**Setting the mean nearest-neighbour distance of Cd5Te4Se (I-4) by strain along [110] under uniaxial stress**

For Cd5Te4Se (I-4), I searched for the strain along [110] under uniaxial stress that gives a mean nearest-neighbour distance of 2.7447 Å, within 0.0004 Å. The runs used PET-OMat-S+D3(BJ) in UPET. Any run would have to use one of 0, +1.5, +3 and +4.5 %.

Starting at +4.5 %, I got 2.7506 Å. The current value is too high. The relevant fact here is that stretching a crystal usually moves its atoms apart. Following it, the next setting is +1.5 %. That run gives 2.7448 Å. This is close enough to 2.7447 Å. The search ends after two runs.